Finding the share of Cd replaced by Zn at which Cd4Te2SeS (Amm2) reaches a target bulk modulus

At which share of Cd replaced by Zn does the bulk modulus of Cd4Te2SeS (Amm2) come to 50.3 GPa, within 0.7 GPa? This was determined from SevenNet-l3i5 calculations in SevenNet. Only the settings 0, 25, 50, 75 and 100 % are accessible in the present set of runs.

A first calculation at 0 % results in 39.5 GPa. 25 % was tried next, because the first run, made at the end of the range of settings, gave a value that was too low and left candidates on one side only. It gave 42.8 GPa.

At 75 %, the setting closest to the linear estimate of 82 %, the result is 50.3 GPa. The result agrees with the target of 50.3 GPa within the tolerance, so the search stopped here.